A search through crystals that contain aluminium for a given effective hole mass

The task is to pick out, among 12 crystals that contain aluminium, one with an effective hole mass of 0.483 mₑ, within 0.050 mₑ. Each candidate is calculated in turn with HSE06 in VASP 6.6.1.

Each candidate's minimum direct gap has been calculated before, and those values are collected below.

```
candidate   structure  minimum direct gap (eV)
Al5InP6          P3m1                     2.49
ZnAl4As4Se        R3m                     2.46
Mg2AlCuS4       I-42m                     3.52
AlAuTe2         I-42d                     1.14
Al3GaP4          Amm2                     2.31
AlInO3            R3c                     4.19
NaAlTe2         I-42d                     3.11
AlAuS2           R-3m                     3.08
AlGaCu2Te4         Pc                     1.52
Al2O3            R-3c                     8.15
AlCuTe2         I-42d                     2.20
AlAgTe2         I-42d                     2.07
```

Earlier results for crystals that contain aluminium offer a useful guide: among them, a larger minimum direct gap mostly goes with a larger effective hole mass. That pattern shapes the choice of which candidate to try.

The calculation begins with AlGaCu2Te4 and returns 0.262 mₑ.

Being too low, the result points towards a larger minimum direct gap, so AlAgTe2 is tried next. Its minimum direct gap is 2.07 eV, and it yields 0.332 mₑ.

Following a straight line through the last two points leads to a minimum direct gap of about 3.26 eV. The best match left is NaAlTe2, with 3.11 eV, and the calculation returns 0.493 mₑ.

That falls inside the tolerance, so this is the crystal the search set out to find.